Here the question is which of 16 crystals of space group I4/m that contain oxygen has a volume per atom of 9.9 Å³, within 0.3 Å³. To answer it, I calculate the volume per atom with SevenNet-l3i5 in SevenNet, one crystal at a time. The following list shows the mean atomic mass of all candidates, which is available before the search begins.

| candidate | mean atomic mass (u) |
|---|---|
| Sr2HfPbO6 | 65.69 |
| Ca2TaGaO6 | 42.68 |
| SnPbO3 | 74.78 |
| HfPbO3 | 86.74 |
| Sr2TaGaO6 | 52.19 |
| Sr2HfTiO6 | 49.76 |
| Sr2LiReO6 | 46.44 |
| Ca2TaBiO6 | 56.61 |
| Sr4CaO5 | 47.06 |
| Mg4VO5 | 22.82 |
| Zr4HfO10 | 46.89 |
| Ca2ZrTiO6 | 31.52 |
| NbPb2BiO6 | 81.23 |
| Sr2ScVO6 | 36.71 |
| Mg4ZnO5 | 24.26 |
| La2AlGaO6 | 47.05 |

Within crystals of space group I4/m that contain oxygen, the earlier data show that a higher mean atomic mass usually means a larger volume per atom. This guides which crystal I look at next. First I calculate Ca2TaGaO6, which gives 11.9 Å³. To bring the value down, I go to a crystal with a lower mean atomic mass: Ca2ZrTiO6 (31.52 u). It gives 12.5 Å³. The rule of thumb fails for Ca2ZrTiO6: its result lies further from the target. So the mean atomic mass is only part of the picture, and I keep searching. Since the value is too high, I choose a crystal with a lower mean atomic mass, namely Mg4VO5 at 22.82 u. Its result is 9.9 Å³. This candidate is the one I wanted, found after three runs.